## Search over strain along [11-20] under uniaxial stress for a target transverse strain of ZnO (wurtzite)

I searched for the strain along [11-20] under uniaxial stress that gave ZnO (wurtzite) a transverse strain of −0.360 % within 0.070 %, calculating each setting with PBE in VASP. Only the settings -2, -1, +1 and +2 % were available for runs, so I could not check anything in between.

The starting point was −2 %, and the run there gave 0.695 %.

With the result too high, I used the fact that a crystal that is stretched in one direction usually shrinks across it to pick the side of the next step. +1 % gave −0.352 %.

That matched the target of −0.360 % within the tolerance, so I stopped.